The aim is to find the biaxial strain in its plane at which the minimum direct gap of WMoTeS3 (single layer) equals 1.73 eV to within 0.01 eV. I use HSE06@PBE calculations carried out with GPAW. The geometries come from an earlier relaxation with r2SCAN, not from the method used for the properties. Calculations were feasible at 0, +0.8, +1.6 and +3.2 % and at no other setting.

I start at 0 % and obtain 1.86 eV.

I began at an extreme of the setting range and obtained a value above the target. That left settings on one side only, and I continued with +1.6 %, which yielded 1.73 eV. The result agrees with 1.73 eV within the tolerance, which concluded the search. In total I made two runs.